The task is to find, among 12 crystals that contain silicon, a crystal whose band gap lies within 0.20 eV of 4.95 eV. Candidates are calculated one after the other with r2SCAN0 in VASP 6.6.1. Structural relaxation had been done earlier, with PBE. The mean atomic mass of each candidate is already known and is listed below.

| candidate | structure | mean atomic mass (u) |
|---|---|---|
| GeSiC2 | P-4m2 | 31.2 |
| Zn2SiGeN4 | Pc | 35.9 |
| TiSiO4 | Cmmm | 23.3 |
| SiGe7 | P3m1 | 67.1 |
| ZrSi2N4 | I-42d | 29.1 |
| SiSn6O8 | P6_3mc | 57.9 |
| Si3SnO8 | Fmm2 | 27.6 |
| SiSnC2 | P-4m2 | 42.7 |
| Si3PbC4 | P3m1 | 42.4 |
| ZrHfSi2O8 | P2 | 37.8 |
| HfSi2GeO8 | I-4m2 | 36.3 |
| HfSi2SnO8 | I-4m2 | 40.1 |

Since earlier results for crystals that contain silicon show that those with a higher mean atomic mass mostly have a smaller band gap, the mean atomic mass of each candidate offered a guide to where its band gap would lie.

For the first candidate, HfSi2GeO8, the calculated band gap is 3.98 eV. The result lies below the target. The next candidate therefore has a lower mean atomic mass: ZrSi2N4, at 29.1 u, which gives 5.08 eV. With this, the search has found the crystal it was looking for after two runs.